In search of the right pressure: the density of states near the Fermi level of TiReSeS3 (P3m1)

At which pressure does the density of states near the Fermi level of TiReSeS3 (P3m1) reach 0.739 states/eV per atom, within 0.005 states/eV per atom? Calculations with PBE+D3(BJ) in GPAW are used to answer this question. Calculations are available only at the following settings: 0, 1.5, 3 and 6 GPa.

Starting at 0 GPa gives a value of 0.642 states/eV per atom. Since the first run already used an extreme setting and its result came out too low, there was no choice about the direction of the next step. That step was 3 GPa, with a result of 0.700 states/eV per atom. The two latest results, joined by a straight line, suggest about 5.0 GPa. At 6 GPa, the closest available value, the calculation gives 0.741 states/eV per atom. That is close enough to the target of 0.739 states/eV per atom, so the search stops after three runs.

Taken together, the runs described above are set out in the table that follows, in chronological order.

| pressure (GPa) | DOS within 0.2 eV of the Fermi level (states/eV per atom) |
|---|---|
| 0 | 0.642 |
| 3 | 0.700 |
| 6 | 0.741 |